Search over 13 crystals of three elements for a band gap of 1.368 eV, to within 0.200 eV. Calculations: GLLB-SC in GPAW 26.7.0, one crystal at a time. Before these runs the structures were relaxed with a different method, PBEsol. Each candidate's mean atomic mass, known beforehand, is listed below.

| candidate | structure | mean atomic mass (u) |
|---|---|---|
| PdPtI4 | Pc | 134.85 |
| B2SbP | P-4m2 | 43.59 |
| Al2GaN3 | P-3m1 | 27.62 |
| ScAlN2 | R3m | 24.99 |
| Ge3SnO8 | Cmmm | 38.72 |
| Al2HgTe4 | I-4 | 109.28 |
| Ge2SiN4 | Imma | 32.77 |
| ScGaO3 | R3c | 32.54 |
| LiZnN | half-Heusler | 28.78 |
| CsCaH3 | cubic perovskite | 35.20 |
| LiAgCl2 | P4/mmm | 46.43 |
| Zn3P2O8 | P2_1/c | 29.70 |
| SrMgO2 | P4/mmm | 35.98 |

Within crystals of three elements, earlier results suggest that a higher mean atomic mass mostly means a smaller band gap. Candidates picked with that in mind.

Began with Ge2SiN4 and got 4.110 eV.

Result above target. Next candidate LiAgCl2, whose mean atomic mass of 46.43 u is higher. It gives 2.822 eV.

The value is too high, so the next pick has a higher mean atomic mass. Al2HgTe4, with 109.28 u, gives 1.909 eV.

That is above the target. Moved to a higher mean atomic mass with PdPtI4, at 134.85 u. Result: 1.198 eV.

This crystal meets the target of 1.368 eV. Search ended after four runs.